The question addressed here is what biaxial strain in the (110) plane gives C (Ia-3) an in-plane stress of 23.12 GPa, allowing a deviation of 3.00 GPa. It is answered by calculations with SCC-DFTB in DFTB+. The available settings are limited to -2.4, -1.2, +1.2 and +2.4 %.

The value obtained at -2.4 %, the starting point, is -36.61 GPa. The result up to this point is too low. Given that more stretching needs more tensile stress, the setting +1.2 % is taken next, and it gives 16.22 GPa. Moving in the same direction, the search continues at +2.4 %, as the previous step fell short. The result is 30.57 GPa. The results for +1.2 % and +2.4 %, which are neighbours among the available settings, lie on opposite sides of 23.12 GPa, and neither is within the tolerance. The closest result is that of +1.2 %, namely 16.22 GPa. Drawing a straight line between the two results, the target is met at about +1.8 %.